For Si (P6_3/mmc), the pressure that gives a density of 2.37 g/cm³, within 0.01 g/cm³, is sought with PBEsol calculations in GPAW. Runs can be made at 0, 2, 4 and 8 GPa and at no other settings.

The search starts at 4 GPa and gets 2.41 g/cm³. It is known that pressure raises the density. With the current value too high, the next setting is 0 GPa, giving 2.32 g/cm³. A straight line through the last two runs reaches the target at about 2.2 GPa. The nearest available setting, 2 GPa, gives 2.37 g/cm³. That is close enough to 2.37 g/cm³, within tolerance, so no further run is made.